## Crystals of space group P-6m2: search for a crystal with the required density

The objective was a density of 4.6 g/cm³, within 0.3 g/cm³, from one of 12 crystals of space group P-6m2. Candidates were calculated one after another in VASP 6.6.1 with PBE. The candidates and their known mean atomic mass were as follows.

```
candidate,mean atomic mass (u)
Nb5MoN6,53.71
HfZnIn2O6,56.95
PdPtSnBi,157.30
HfGaHg,149.60
Mn2PbSb,109.71
Ni4Si3Ge3,53.69
Hf2Ta2CN3,96.61
Na2AgSbO4,42.45
NaLiHg,76.84
ScCo4Si,51.46
La2CdP2Te,96.63
Cu2AgSn,88.42
```

The candidates were ordered using a trend found in earlier results for crystals of space group P-6m2: those with a higher mean atomic mass mostly had a higher density.

A first calculation for Ni4Si3Ge3 returned 6.3 g/cm³. The value was above the target. Na2AgSbO4 followed, with a lower mean atomic mass of 42.45 u, and yielded 4.6 g/cm³. This crystal matched the requirement, and the search ended after two runs.